## Search over the biaxial strain in the (001) plane for a target mean nearest-neighbour distance of Al2NiRh (P4/mmm)

Calculations with PBEsol in GPAW were used to establish the biaxial strain in the (001) plane at which Al2NiRh (P4/mmm) attained a mean nearest-neighbour distance of 2.5120 Å, with a tolerance of 0.0005 Å. The grid of settings comprised -3.6, -2.4, -1.2 and 0 % only.

At 0 %, the initial calculation yielded 2.5187 Å.

Because stretching a crystal usually moves its atoms apart, and the result up to that point was too high, −1.2 % was chosen next. It gave 2.5122 Å.

With this result inside the tolerance, the search ended.